Screening crystals of two elements by longitudinal speed of sound

I searched 10 crystals of two elements for a longitudinal speed of sound of 6.443 km/s, allowing 0.100 km/s either way, calculating one candidate at a time with LDA in CP2K. From earlier calculations I already have the volume per atom of every candidate. They are listed here:

| candidate | volume per atom (Å³) |
|---|---|
| La3Mg (Cu3Au type) | 31.9 |
| CdS (wurtzite) | 24.4 |
| Mn3Fe (Cu3Au type) | 10.0 |
| Ag3Hg (Cu3Au type) | 17.2 |
| CuO (wurtzite) | 10.8 |
| ZrS (rock salt) | 16.8 |
| SiGe (zinc blende) | 20.6 |
| CuTe (rock salt) | 19.6 |
| InS (Pnnm) | 22.4 |
| CuSe (zinc blende) | 19.5 |

Among crystals of two elements, the earlier calculations mostly pair a larger volume per atom with a lower longitudinal speed of sound. I applied this rule only to crystals of two elements when choosing the next candidate.

1. For the first candidate, La3Mg, I obtained 3.267 km/s.
2. Since the result was too low, the next candidate needed a smaller volume per atom. I chose CuSe, with 19.5 Å³, and got 4.101 km/s.
3. The value lies below the target, so I went on to Mn3Fe, whose volume per atom is smaller (10.0 Å³). It gave 7.889 km/s.
4. That is too high, so I moved to a crystal with a larger volume per atom: ZrS, at 16.8 Å³. It gave 6.463 km/s.

With this result within the tolerance, the search is over after four runs, and this is the crystal I was after.